We want to find the biaxial strain in its plane that brings the electron affinity of ZnCl2 (single layer) to 3.18 eV, within 0.01 eV. The electron affinity is calculated with PBEsol, using GPAW 26.7.0. Calculations can be run only at the following settings: -0.75, 0, +0.75 and +1.5 %.

The search begins at 0 %. The result is 3.08 eV. The value is too low, and a single run does not indicate the direction. A second run at +1.5 % therefore follows, and it gives 3.26 eV. From the last two runs, a linear estimate places the target near +0.83 %. The run at +0.75 %, the nearest available setting, gives 3.17 eV. That result is close enough to 3.18 eV, and the search stops.